Which strain along [0001] under uniaxial stress gives ZrMoS4 (P-6m2) the desired volume per atom

For ZrMoS4 (P-6m2), we search for the strain along [0001] under uniaxial stress that gives a volume per atom of 19.56 Å³ within 0.03 Å³. The runs use PBE+D3(BJ) in GPAW 26.7.0. Calculations are available only at -1.6, -0.8, 0, +0.8 and +1.6 %.

We start at 0 %. This gives 19.26 Å³. Because stretching a crystal usually gives it more volume, a result that is too low points to +1.6 %. That setting gives 19.55 Å³. It matches the target of 19.56 Å³ within the tolerance. No further runs are needed.